Zn4CdO5 (Cm): matching a target formation energy by adjusting the share of Zn replaced by Mg

Using SevenNet with SevenNet-0, we search for the share of Zn replaced by Mg at which Zn4CdO5 (Cm) has a formation energy of -2.0860 eV/atom, to within 0.0500 eV/atom. Runs can be done at 0, 25, 50, 75 and 100 %, but not at any setting in between or beyond.

A first calculation at 0 % yields -1.3674 eV/atom.

The first run used the setting at one end of the range, and its value came out too high. That leaves only settings on one side, so the next run uses 25 %. It gives -1.6059 eV/atom.

A straight line through the last two runs reaches the target at about 75 %. The nearest available setting is 75 %, which gives -2.0791 eV/atom.

This result is close enough, so no further runs are needed.

The runs discussed so far are summarised below in the order they were done.

```
share replaced (%)	formation energy (eV/atom)
0	-1.3674
25	-1.6059
75	-2.0791
```